The pressure at which W2SO9 (Cmmm) reaches a given lattice parameter b

This part of the data set asks at which pressure the lattice parameter b of W2SO9 (Cmmm) reaches 11.6762 Å, within 0.0060 Å. The answer comes from calculations with PBE in VASP 6.6.1. The data set contains runs for 0, 1.5, 3 and 6 GPa, and for no other settings.

The first setting tried is 3 GPa, and the result is 11.6466 Å.

The current value is too low, and pressure usually shortens the lattice parameters. The search therefore moves to 0 GPa, which gives 11.7116 Å.

Drawing a straight line through the last two results puts the target near 1.6 GPa. The closest setting that can be used is 1.5 GPa, and it gives 11.6785 Å.

This meets the target of 11.6762 Å within the tolerance. The search took three runs in total.